Protocol: setting the maximum zone-centre phonon frequency without LO shift of GeSnO4 (Cmmm) through the strain along [100] under uniaxial stress

At which strain along [100] under uniaxial stress does the maximum zone-centre phonon frequency without LO shift of GeSnO4 (Cmmm) reach 783.2 cm⁻¹, within 1.0 cm⁻¹? This is answered by calculations with PET-MAD-S 1.6 in UPET 0.3.1. Within this protocol, a run can be made at each of 0, +1.5, +3 and +4.5 %, and at no setting outside this list.

Run 1 is made at 0 %. It gives 802.8 cm⁻¹. The value obtained at the extreme setting used first is too high. This leaves only the settings on one side to be examined, beginning with +3 %, for which the calculation gives 783.1 cm⁻¹. With this the target of 783.2 cm⁻¹ is met within the tolerance, and the search is complete. If the runs are interpolated, the setting for exactly 783.2 cm⁻¹ comes out at roughly +2.98 %.